# Finding a target minimum direct gap within crystals of space group Imm2

Which of 16 crystals of space group Imm2 has a minimum direct gap of 0.677 eV, within 0.070 eV? The minimum direct gap is calculated for one candidate at a time with PBEsol in VASP 6.6.1.

Each candidate's mean atomic mass is available beforehand and is shown below.

| candidate | mean atomic mass (u) |
|---|---|
| YAl3InN5 | 35.5 |
| Mg6Zn2Te7Se | 78.0 |
| SrHfGa2O6 | 50.2 |
| MgSc2SnO6 | 32.9 |
| Ga5SbAs2P2 | 68.2 |
| YGaInN3 | 52.6 |
| Al2Ga3As5 | 63.8 |
| Mg2Hg3S5 | 81.1 |
| GaIn2P3 | 65.4 |
| Zn5Te2Se3 | 81.9 |
| AlGa4In2P7 | 53.7 |
| GaB2As3 | 52.7 |
| AlGa4In2As7 | 75.7 |
| Al4GaP4N | 31.6 |
| Na2LiN3O6 | 15.9 |
| Al2InP3 | 43.6 |

Earlier results for crystals of space group Imm2 show that those with a higher mean atomic mass mostly have a smaller minimum direct gap. This tendency guides the choice among the candidates. For YAl3InN5, the first candidate, the minimum direct gap comes out as 1.477 eV. With the result above the target, we continue with GaB2As3, whose mean atomic mass is higher at 52.7 u. It gives 0.691 eV. With this result, the crystal sought has been found, after two runs in total.